# Finding the strain along [0001] under uniaxial stress that gives CrW3MoN5 (P3m1) the wanted uniaxial stress

At which strain along [0001] under uniaxial stress does the uniaxial stress of CrW3MoN5 (P3m1) reach 2.623 GPa, within 0.500 GPa? I ran SevenNet-l3i5 calculations in SevenNet 0.13.0 to find out. Calculations were possible at -1, -0.5, +0.5 and +1 %, and at no other settings.

Starting at +1 % gives 5.589 GPa. The value so far is too high. Since more stretching needs more tensile stress, the next run goes to -0.5 %, which gives -2.684 GPa. A linear estimate gives about +0.46 %. The closest available setting is +0.5 %, with 2.840 GPa. Good enough. The search ends here, after three runs in total.